The aim of this part of the work was to locate the biaxial strain in the (001) plane for which the band gap of CeO2 (fluorite) equals 1.98 eV within a tolerance of 0.01 eV. The calculations were carried out with r2SCAN in GPAW. Since runs are possible only at 0, +0.75, +1.5 and +2.25 %, the answer is restricted to these values.

At 0 %, the initial run gives 2.18 eV.

With the first run at the edge of the range giving too high a value, the search could continue in one direction only, and the run at +1.5 % then gave 2.05 eV.

From a linear estimate through the previous two runs, the target should lie at about +2.31 %. The closest setting that can be used is +2.25 %, and it gives 1.98 eV.

This value lies within the tolerance, so the search was complete after three runs.